Target: an electron affinity of 4.779 eV, within 0.030 eV, among 10 sheets that contain tellurium. Candidates were calculated one by one with PBE in GPAW. The geometries used here come from an earlier relaxation with rev-vdW-DF2.

Earlier calculations give the band gap of each candidate:

```
candidate                      form  band gap (eV)
SnSb2Te4    turned 180°, Te over Te            0.6
SnBiSbTe4                  2 layers            0.4
VTe2                   single layer            0.2
GeBi2Te4       parallel, Te over Te            1.0
WTe2                       3 layers            0.9
CdPTe3                     2 layers            0.6
PbSb2Te4               single layer            0.8
Sb4Te3Se3                  2 layers            0.4
GeSnSb4Te8                 2 layers            0.4
WMoTe4                     2 layers            1.0
```

For sheets that contain tellurium, earlier results show that a larger band gap mostly goes with a smaller electron affinity. The choice of candidate follows this.

1. First up is SnSb2Te4: its electron affinity comes out at 4.246 eV.
2. Too low. A smaller band gap should help, so VTe2 (0.2 eV) comes next, giving 4.774 eV.

So this is the one, and the search is complete after two runs.